The question is which strain along [100] under uniaxial stress gives Si7C (Pm) a mean nearest-neighbour distance of 2.1276 Å, within a tolerance of 0.0010 Å. Each step is a calculation with r2SCAN, carried out in VASP. Runs are available at -4.5, -3, -1.5 and 0 % and at no other settings.

At -3 %, the opening run comes out at 2.1189 Å.

So far the result is too low. Physics offers a guide here: stretching a crystal usually moves its atoms apart. Following that hint, the next run uses -1.5 % and yields 2.1272 Å. With that, the target of 2.1276 Å is met within the tolerance, and two runs turned out to be enough.